### Determination of the strain along [11-20] under uniaxial stress that yields a target mean nearest-neighbour distance in TaS2 (R-3m)

For TaS2 (R-3m), the strain along [11-20] under uniaxial stress is sought that yields a mean nearest-neighbour distance of 2.460 Å, with a tolerance of 0.001 Å. Answers are obtained from r2SCAN+D3(BJ) calculations carried out with VASP. In the present work, only the settings -3, -2, -1 and 0 % were accessible to calculation.

A first calculation is made at 0 %, giving 2.465 Å. The value obtained so far is too high. Since stretching a crystal usually moves its atoms apart, the next run used -1 %, which gave 2.461 Å. With 2.461 Å at -1 %, the target of 2.460 Å is reached after two runs.